Using HSE06 in the unnamed code, we search for the pressure at which the density of TiIr3 (Cu3Au type) equals 18.807 g/cm³, give or take 0.020 g/cm³. Since calculations could be done at 0, 2, 4, 6 and 8 GPa only, the question must be answered among these values.

At 0 GPa, the starting point, the result is 18.392 g/cm³. 2 GPa is the next choice: the value is too low, and pressure raises the density. It yields 18.501 g/cm³. A linear estimate based on the last two results gives about 7.6 GPa. The closest setting available is 8 GPa, and there the result is 18.814 g/cm³. We have thus reached 18.807 g/cm³ within the tolerance, and the search finishes here.